We screen 9 crystals that contain gallium for a volume per atom of 25.757 Å³, within 0.800 Å³, calculating one candidate after another with r2SCAN+D3(BJ) in VASP.

Each candidate's mean atomic mass is already available, as listed below.

```
candidate     structure  mean atomic mass (u)
GaTlS2             P3m1                    85
Ga2In4TeSe5          Cm                    93
Ga6In2Te3Se5       P3m1                    89
Ga3InSe4           P3m1                    80
Ga3In5Te8          P3m1                   113
GaInTeSe            R3m                    98
SrGa4            I4/mmm                    73
GaB5P3N3           P3m1                    22
Ga3AlN4           P-4m2                    37
```

Earlier results for crystals that contain gallium show that those with a higher mean atomic mass mostly have a larger volume per atom, which guides the choice.

We start with GaB5P3N3, which gives 9.742 Å³. The result is too low. Next is Ga3InSe4, whose mean atomic mass is higher (80 u), giving 25.637 Å³. With the target of 25.757 Å³ met within tolerance, this crystal ends the search. In total, two runs were made.